This record addresses the following question: at which strain along [1-100] under uniaxial stress does the volume per atom of B (R-3m) reach 6.971 Å³, within 0.020 Å³? The answer is determined by calculations with PET-MAD-S 1.6 in UPET. Calculations are available only at the following settings: -3, -1.5, 0, +1.5 and +3 %.

A first calculation at -1.5 % gives 7.056 Å³. As stretching a crystal usually gives it more volume, and the value obtained so far was too high, the search continued with -3 %. The result was 6.981 Å³. The result is close enough to 6.971 Å³, so no further runs are needed. The search took two runs.